At what biaxial strain in the (11-20) plane does ZnCd5Te6 (P3m1) reach a density of 5.963 g/cm³, within 0.007 g/cm³? Calculations with LDA in VASP can answer that, as follows. The set of settings is fixed at 0, +0.75, +1.5 and +2.25 %, and runs outside that set are not possible.

At 0 % the result is 6.003 g/cm³. Here it helps to recall that stretching a crystal usually lowers its density. The value is currently too high, so the next run uses +1.5 % and gives 5.912 g/cm³. Fitting a straight line to the last two runs gives roughly +0.66 %. Taking the nearest available setting, +0.75 %, the result is 5.958 g/cm³. This result is close enough to 5.963 g/cm³, and the search ends after three runs.

The full list of runs, in the order they were carried out, is below.

| strain (%) | density (g/cm³) |
|---|---|
| 0 | 6.003 |
| 1.5 | 5.912 |
| 0.75 | 5.958 |